The aim is to find the strain along [0001] under uniaxial stress at which the volume per atom of B2SbAs (R3m) reaches 15.39 Å³, within 0.04 Å³. This is determined by calculations with PBEsol in Quantum ESPRESSO 7.5. The set of admissible settings is restricted to -3, -1.5, 0, +1.5 and +3 %.

At 0 %, the starting point, the calculation returns 15.75 Å³.

At this stage the result is too high. It is known that stretching a crystal usually gives it more volume. The search therefore moves to −1.5 %, where the calculated value is 15.58 Å³.

Fitting a straight line to the two most recent runs gives an estimate of about −3.2 %. The nearest setting that can be used is −3 %, where the result is 15.41 Å³.

As this lies within the tolerance, the search terminates here.

All runs discussed in this section are collected in the following table, ordered as they were made.

| strain (%) | volume per atom (Å³) |
|---|---|
| 0 | 15.75 |
| −1.5 | 15.58 |
| −3 | 15.41 |